### Finding the pressure that gives Zr2HfTaSi4 (Pmmm) the wanted density

The density of Zr2HfTaSi4 (Pmmm) depends on the pressure. Target: 8.054 g/cm³, tolerance 0.010 g/cm³. Each run is a PBE calculation in CP2K. The calculations cover 0, 1.5, 3 and 4.5 GPa. No other settings are available.

The first run is at 3 GPa. It gives 7.964 g/cm³. Current result: too low. From physics, pressure raises the density. So the search moves to 4.5 GPa. Result: 8.053 g/cm³. This is within the tolerance. The search ends after two runs.